Out of 11 crystals that contain niobium, which one comes to a density of 8.689 g/cm³, within 0.300 g/cm³? We check the candidates one after another with SevenNet-l3i5 in SevenNet.

What we already know is the mean atomic mass of each crystal:

| candidate | structure | mean atomic mass (u) |
|---|---|---|
| Nb2CN | Pmmm | 53.0 |
| TaNbMo | I4mm | 123.3 |
| Nb4InC3 | P6_3/mmc | 65.3 |
| Zr2Ti2NbN5 | Immm | 44.1 |
| Nb2AsP | Imm2 | 72.9 |
| NbNO | I4_1md | 41.0 |
| MgTaNbO6 | P-42_1m | 43.8 |
| TaNbW5Mo | R3m | 161.1 |
| Ta2NbSi9C12 | P31m | 35.5 |
| TiNbC | P3m1 | 50.9 |
| NbMoN | P3m1 | 67.6 |

The choice is guided by a pattern seen earlier in crystals that contain niobium. Those whose mean atomic mass is higher mostly have a higher density.

The first candidate is Zr2Ti2NbN5, with a density of 6.652 g/cm³. Since the value falls short, we look for a higher mean atomic mass and choose NbMoN, with 67.6 u. Its result is 8.606 g/cm³. This crystal fits the target of 8.689 g/cm³, and the search ends here.